The task is to find, among 15 tungsten-doped crystals that contain nitrogen, one with a change in volume per atom within 0.040 % of -0.504 %. Each candidate requires a separate PBEsol calculation in the unnamed code. The table lists the distance to the site's neighbours of each candidate as obtained in earlier calculations.

```
candidate,crystal structure,defect,mean distance to neighbours (Å)
Nb2N,P-31m,"W-doped, cell of 27 atoms",2.11
TaNb4N5,P-6m2,"W-doped, cell of 40 atoms",2.18
Zr2NbC2N,P-3m1,"W-doped, cell of 24 atoms",2.22
MoN,P6_3mc,"W-doped, cell of 32 atoms",2.15
Zr3NbC2N2,R-3m,"W-doped, cell of 32 atoms",2.22
Hf2Ti3CN4,R-3m,"W-doped, cell of 40 atoms",2.16
Zr2Hf3N5,R-3m,"W-doped, cell of 30 atoms",2.24
HfTiN2,P-6m2,"W-doped, cell of 36 atoms",2.13
Ti2AlN,P6_3/mmc,"W-doped, cell of 32 atoms",2.11
NbMoN2,P-6m2,"W-doped, cell of 32 atoms",2.17
Si2N2O,Cmc2_1,"W-doped, cell of 60 atoms",1.94
HfMoN2,P-6m2,"W-doped, cell of 36 atoms",2.13
HfNbCN,R3m,"W-doped, cell of 28 atoms",2.21
Hf8CN4,R-3m,"W-doped, cell of 52 atoms",2.18
HfNb3Mo2N6,P3m1,"W-doped, cell of 48 atoms",2.14
```

In earlier results for tungsten-doped crystals that contain nitrogen, the change in volume per atom mostly falls as the distance to the site's neighbours rises: a larger distance to the site's neighbours goes with a smaller change in volume per atom. The candidates are chosen accordingly. Run 1: W-doped Hf2Ti3CN4, 0.178 %. The value is above the target, which calls for a larger distance to the site's neighbours. W-doped Zr2Hf3N5, at 2.24 Å, gives -1.212 %. From a straight line through the two latest results, the distance to the site's neighbours sought is about 2.20 Å, so W-doped HfNbCN, whose distance to the site's neighbours of 2.21 Å is nearest among those remaining, is calculated next. It gives -0.525 %. This is the crystal sought. The search is complete after three runs.